The question is which of 9 crystals that contain sulfur reaches a density of 4.45 g/cm³, within 0.10 g/cm³. We answer it by calculating one candidate after the other with PBEsol in VASP. Before any calculation, we already know the mean atomic mass of each candidate, as listed below.

| candidate | structure | mean atomic mass (u) |
|---|---|---|
| NaScS2 | R-3m | 33.0 |
| Ta3VS10 | Cm | 65.3 |
| GaInS3 | R-3 | 56.1 |
| MgS2 | C2/m | 29.5 |
| KLaSiS4 | P2_1/m | 47.8 |
| Zr2As2S | P6_3/mmc | 72.9 |
| Ca5S4O | I4/mmm | 34.5 |
| Li2LuBiS4 | C2/m | 65.8 |
| CdCu2HgS4 | P3m1 | 71.0 |

A useful guide comes from earlier results for crystals that contain sulfur. Those with a higher mean atomic mass mostly have a higher density, so we pick candidates with this in mind.

Our first candidate, KLaSiS4, has a density of 3.16 g/cm³.

The result is below the target. We therefore try Ta3VS10, with a higher mean atomic mass of 65.3 u, and obtain 4.42 g/cm³.

The search is finished, since this crystal comes close enough to 4.45 g/cm³. It took two runs.